Finding the biaxial strain in the (001) plane at which AlInO3 (Cm) reaches a wanted minimum direct gap

Using GPAW with PBEsol, we search for the biaxial strain in the (001) plane at which the minimum direct gap of AlInO3 (Cm) equals 1.96 eV, allowing 0.01 eV. Runs can be performed at -3, -2, -1 and 0 %, but not at any intermediate setting.

A first run at 0 % gives 2.15 eV. The first run used an end setting of the range and gave a value that is too high, so only settings on one side remain. We therefore continue with -1 %, which gives 2.10 eV. The last two runs suggest, on a straight line, a setting of about -3.8 %. We use -3 % and get 1.95 eV. This is within the tolerance, so the search ends here after three runs.